### Search over biaxial strain in the (001) plane for a prescribed density in SrAg2Si2 (I4/mmm)

Calculations with optB88-vdW in CP2K 2026.2 were used to find the biaxial strain in the (001) plane that brings the density of SrAg2Si2 (I4/mmm) to 5.792 g/cm³ within 0.010 g/cm³. Calculations are available only at -2, -1, 0, +1 and +2 %.

The search starts at 0 %, with a result of 5.753 g/cm³.

The result is too low. The side of the next step is fixed by the fact that stretching a crystal usually lowers its density, and the run at -1 % gave 5.821 g/cm³.

The target of 5.792 g/cm³ lies between the results for the neighbouring settings -1 % and 0 %, but neither is within the tolerance. The closest is -1 %, with 5.821 g/cm³. Linear interpolation between the two results reaches the target at about -0.6 %.